## Finding a crystal with a chosen density of states near the Fermi level among crystals that contain cobalt

Question: which of 12 crystals that contain cobalt has a density of states near the Fermi level of 0.625 states/eV per atom, within 0.010 states/eV per atom? The density of states near the Fermi level is calculated one candidate at a time with PBE in FLEUR MaX-R8.1. The calculations used structures previously relaxed with PBEsol.

The table lists the mean atomic mass, known beforehand, for each candidate.

| candidate | mean atomic mass (u) |
|---|---|
| TaAlCo2 (P4/mmm) | 81 |
| Al6Co2Pt (Immm) | 53 |
| TiCo2Ag (P4/mmm) | 68 |
| CoRuWMo (Pmmm) | 110 |
| FeCoNiPt (P2/m) | 92 |
| Co5Ir3 (Cmm2) | 109 |
| NbCoNiRu (Pmmm) | 78 |
| TaCoRhRu (Pmmm) | 111 |
| TiZn2Co (P4/mmm) | 59 |
| Co3RuSi4 (R3) | 49 |
| Al3Co2 (R-3m) | 40 |
| Mn5Co4Pd (P4/mmm) | 62 |

The choice of candidates follows a trend seen earlier for crystals that contain cobalt. Those with a higher mean atomic mass mostly have a higher density of states near the Fermi level.

TaAlCo2 is calculated first and gives 0.727 states/eV per atom. To bring the value down, TiCo2Ag is chosen for its lower mean atomic mass (68 u). Result: 0.628 states/eV per atom. The result is close enough to 0.625 states/eV per atom, and the search ends with this crystal.